Question: which of 10 crystals that contain oxygen has a density of 7.90 g/cm³, within 0.10 g/cm³? The density is calculated with SevenNet-0+D3(BJ) in SevenNet 0.13.0, one candidate at a time.

Known mean atomic mass of the candidates:

```
candidate,structure,mean atomic mass (u)
ZrTiPb2O6,P4/mmm,65
Mg2Cd3O5,R3m,47
Ga4SiSnO10,Amm2,37
ZrHf2TiO8,I-4,52
LuSbO4,P2_12_12,60
HfTiSi2O8,I-4m2,34
Ca3SiO,Imma,33
LiSn2BiO6,P4/mmm,55
Sr2ZrHfO6,Pmm2,54
Mg2ZrSiO6,R3,26
```

Since a higher mean atomic mass has mostly meant a higher density for crystals that contain oxygen in earlier results, the next candidate is picked by its mean atomic mass.

First candidate: Sr2ZrHfO6, with a density of 6.27 g/cm³.

To go up, the next choice is ZrTiPb2O6, whose mean atomic mass of 65 u is higher. It gives 7.96 g/cm³.

This crystal is the one the search was looking for.